### Determination of the biaxial strain in the (010) plane that gives AlGaIn2O6 (Cm) a specified volume per atom

At which biaxial strain in the (010) plane does the volume per atom of AlGaIn2O6 (Cm) come to 12.36 Å³, within 0.02 Å³? Calculations with SevenNet-0, performed in SevenNet 0.13.0, are used to answer this. Only the following settings can be evaluated: -0.5, 0, +0.5 and +1 %.

An initial run is made at +0.5 % and gives 12.41 Å³. At this stage the result is too high. It is known that stretching a crystal usually gives it more volume. The search therefore moves to −0.5 %, where the value is 12.25 Å³. From a straight line through the previous two points, the target should be reached at roughly +0.19 %. The next run, at 0 %, gives 12.33 Å³. No setting is found. The target of 12.36 Å³ falls between the results of 0 % and +0.5 %, which are adjacent settings, and neither is within the tolerance. The result for 0 %, 12.33 Å³, is the closer of the two. Linear interpolation gives about +0.19 % as the setting that would meet the target.